At which biaxial strain in its plane does the film height of TaWTe4 (single layer) come to 3.700 Å, within 0.009 Å? This is determined from PBEsol calculations carried out in Quantum ESPRESSO. The set of settings at which runs are possible is limited to -1.5, 0, +1.5 and +3 %.

The first run, at 0 %, gives 3.824 Å. This exceeds the target. To establish which way the value changes, a second run is made at −1.5 %, with the result 3.876 Å. A straight line through the last two runs reaches the target at about +3.6 %. The nearest available setting, +3 %, gives 3.695 Å. This value meets the target of 3.700 Å within the tolerance, and no further run is needed.

A complete record of the runs described above, in the order in which they were made, is given in the following table.

```json
[
  {"strain (%)": 0, "height (Å)": 3.824},
  {"strain (%)": -1.5, "height (Å)": 3.876},
  {"strain (%)": 3, "height (Å)": 3.695}
]
```